The question is which share of S replaced by Se brings the longitudinal speed of sound of FeS2 (Pnnm) to 7.0 km/s, within 0.1 km/s. Calculations with PBEsol in VASP answer it. Runs are possible only at 0, 25, 50, 75 and 100 %.

The first run, at 0 %, gives 8.4 km/s. The first setting lay at the edge of the range. The resulting value was too high. The search could only continue in one direction. It continued with 25 %. The value there is 7.6 km/s.

A straight line through the last two results points to roughly 44 %. The next run uses 50 %, the nearest setting. It yields 7.0 km/s. This is close enough to 7.0 km/s. The search is complete.

Below is the full list of runs, from first to last.

\begin{tabular}{lr}
\hline
share replaced (\%) & longitudinal speed of sound (km/s) \\
\hline
0 & 8.4 \\
25 & 7.6 \\
50 & 7.0 \\
\hline
\end{tabular}